The question is at which strain along [0001] under uniaxial stress the density of AlGaO3 (R-3) reaches 5.07 g/cm³, within 0.01 g/cm³. I answer it with PBE calculations in Quantum ESPRESSO. I can run the calculations only at the following settings: -1.2, 0, +1.2 and +2.4 %.

My first calculation is at 0 %, with a result of 5.10 g/cm³. The last run left the value too high. Given that stretching a crystal usually lowers its density, the next setting should be +1.2 %. With it I get 5.06 g/cm³. With this the target is met, and I close the search after two runs. Interpolating between the runs, I would expect exactly 5.07 g/cm³ at about +0.90 %.